The band gap across crystals of space group R3 and the search for a chosen value

Calculations with PBEsol in VASP are used to search 12 crystals of space group R3 for one whose band gap comes to 1.04 eV, allowing a deviation of 0.10 eV, with one candidate calculated at a time. The table below gives the mean nearest-neighbour distance of the candidates, taken from earlier calculations.

| candidate | mean nearest-neighbour distance (Å) |
|---|---|
| Li2WGeSe6 | 2.4621 |
| V3Al3As8 | 2.4455 |
| Au6SbAsS6 | 2.3295 |
| Zn3Se2S | 2.3706 |
| Os4Si3Ge | 2.3932 |
| SrSiAs | 2.6795 |
| LaLuSc2O6 | 2.1005 |
| Hf3Si3N8 | 1.8034 |
| Na3LiNb4O12 | 1.9757 |
| Pt4SbAs7 | 2.4713 |
| Pd3PtSi4 | 2.4997 |
| Ni3WO6 | 1.9329 |

For crystals of space group R3, earlier results indicate that a larger mean nearest-neighbour distance mostly comes with a smaller band gap. This relation is used to direct the search. The first candidate is Hf3Si3N8, and its band gap is calculated to be 2.72 eV. With the value too high, the next choice is LaLuSc2O6, which has a larger mean nearest-neighbour distance of 2.1005 Å and gives 4.33 eV. Contrary to what the rule of thumb suggests, the value for LaLuSc2O6 lies further from the target, and the mean nearest-neighbour distance clearly does not account for everything. The search proceeds nonetheless. With the value too high, the next choice is SrSiAs, which has a larger mean nearest-neighbour distance of 2.6795 Å and gives 0.00 eV. From a straight line through the last two results, the target should correspond to a mean nearest-neighbour distance of roughly 2.5404 Å, and the nearest remaining candidate, Pd3PtSi4 with 2.4997 Å, gives 0.00 eV. Since this is too low, a crystal with a smaller mean nearest-neighbour distance is taken next: Au6SbAsS6, with a mean nearest-neighbour distance of 2.3295 Å, which gives 1.02 eV. This is accordingly the crystal that the search set out to find.